The runs below search 15 crystals of 5 elements for one with an effective electron mass of 1.361 mₑ, within 0.040 mₑ. Candidates are taken in turn, and each is calculated with mBJ in VASP. Structural relaxation was done in a separate, earlier step with r2SCAN, and the values here were computed on the resulting structures. Earlier calculations give the band gap of each candidate, and these values are listed in the following table.

```
candidate       structure  band gap (eV)
ZrZnCu2Se3S            P1            1.1
BaCaZrHfO6            I-4            5.0
ScAlGa2In4O12          P1            3.5
ZrSiGeSnO8           Pmmm            2.7
Mg2GaAgSe2S2       Pmn2_1            3.0
BaSr2Sn4PbO12      I4/mmm            2.7
MgCdGePbO6             R3            1.6
BaZrHfPbO6            I-4            4.4
Ba4Zr2HfPbO12      I4/mmm            3.3
GaInH6N2F6             Cm            7.8
AlGaIn2S5O             Cm            1.7
KMgNiIO6             P312            4.0
ZnCd3Si2Ge2O12         P1            3.8
AlInCdTe2S2            C2            2.0
LuYTaNbO8              P2            4.3
```

For crystals of 5 elements, earlier results show that the band gap and the effective electron mass mostly rise together, with a larger band gap usually meaning a larger effective electron mass. This pattern guided which candidates were tried.

The first candidate is ZrSiGeSnO8, which gives 0.532 mₑ. Since the value lies below the target, the search moves to a larger band gap and takes LuYTaNbO8 (4.3 eV), which yields 3.735 mₑ. A straight line through the last two results puts the target at a band gap of about 3.1 eV. Of the candidates left, Mg2GaAgSe2S2 comes closest, with 3.0 eV, and gives 0.279 mₑ. To bring the value up, the search turns to KMgNiIO6, which has a larger band gap of 4.0 eV. Its result is 1.335 mₑ. With this the search ended, since this crystal meets the target of 1.361 mₑ, after four runs in total.